**The effective electron mass of crystals that contain beryllium and the search for a wanted value**

Among 9 crystals that contain beryllium, we look for one whose effective electron mass comes to 0.087 mₑ within 0.020 mₑ, calculating the effective electron mass with r2SCAN in the unnamed plane-wave code for one candidate after another.

The band gap of each candidate is already known from earlier calculations and is listed in the following table.

```json
[
  {"candidate": "ZnBeTe2", "structure": "I-42d", "band gap (eV)": 2.38},
  {"candidate": "ZnBeS2", "structure": "I-42d", "band gap (eV)": 3.56},
  {"candidate": "Be5CdTe6", "structure": "P31m", "band gap (eV)": 2.39},
  {"candidate": "Zn3Be2SeS4", "structure": "I-4m2", "band gap (eV)": 3.33},
  {"candidate": "Be3HgTe2S2", "structure": "R3m", "band gap (eV)": 1.18},
  {"candidate": "BeCdHgSe3", "structure": "P3m1", "band gap (eV)": 0.65},
  {"candidate": "BeCd2Se3", "structure": "P3m1", "band gap (eV)": 1.40},
  {"candidate": "BeSO4", "structure": "F-43m", "band gap (eV)": 6.76},
  {"candidate": "Na2BeSnS4", "structure": "I-4", "band gap (eV)": 2.90}
]
```

Previous calculations on crystals that contain beryllium indicate that the effective electron mass is mostly larger where the band gap is larger. This relation, limited to crystals that contain beryllium, is used to choose the next candidate.

A first calculation, for Be5CdTe6, gives 0.734 mₑ.

To bring the result down, a crystal with a smaller band gap is chosen, namely BeCdHgSe3 at 0.65 eV, and it yields 0.085 mₑ.

The value lies within the tolerance, so this is the crystal the search was meant to find.